### Locating the pressure that yields a desired mean nearest-neighbour distance for TiSi2 (Fddd)

Using SevenNet with SevenNet-l3i5, we search for the pressure that brings the mean nearest-neighbour distance of TiSi2 (Fddd) to 2.528 Å within 0.001 Å. Calculations are available only at 0, 1.5, 3 and 4.5 GPa.

A first calculation at 0 GPa returns 2.540 Å. 1.5 GPa is chosen next because the value is too high and pressure usually brings the atoms closer together. This run gives 2.534 Å.

The last two results, joined by a straight line, meet the target at roughly 3.0 GPa. At 3 GPa, the nearest setting, the calculation yields 2.528 Å. This value falls inside the tolerance, which concludes the search.

All runs described above are listed below in the order performed.

```
pressure (GPa)  mean nearest-neighbour distance (Å)
0                                             2.540
1.5                                           2.534
3                                             2.528
```